The question: at which thickness of a film with (110) faces does the mean nearest-neighbour distance of NbRh (P4/mmm) reach 2.7453 Å, within 0.0010 Å? We answer it with PET-OMat-S calculations in UPET. The available settings are 4, 6, 8 and 10 Å. No other values can be run.

At 6 Å, the first run gives 2.7411 Å.

This is too low. One run does not show which way to go. So a second run is made at 8 Å. It gives 2.7448 Å. Close enough. The search stops after two runs.